Our task is to find the biaxial strain in the (0001) plane at which AlGaIn2O6 (R3) has a density of 6.14 g/cm³, within 0.01 g/cm³. We shall do this by running PBE calculations in VASP. You cannot pick any setting you like, though. A run can be carried out at -1.2, 0, +1.2 and +2.4 % only.

We begin at 0 %, which gives 6.23 g/cm³.

At the moment the value is too high. It helps to recall that stretching a crystal usually lowers its density. Following this, we choose +1.2 %, and the result is 6.14 g/cm³. This lies within the tolerance, so the search is finished after two runs.